To find the strain along [100] under uniaxial stress at which W2MoSi6 (C222) has a transverse strain of 0.314 % (within 0.030 %), I ran PBEsol calculations in VASP. The set of possible settings is fixed: -1.5, -0.75, +0.75 and +1.5 %.

A first calculation at +1.5 % returns -0.274 %. So far the value is too low. The next setting follows from the fact that a crystal that is stretched in one direction usually shrinks across it, which points to +0.75 %. Its result is -0.139 %. A straight line through the last two runs reaches the target at about -1.77 %. The nearest available setting is -1.5 %, which gives 0.297 %. The value is acceptably close to 0.314 %, so no further runs are needed.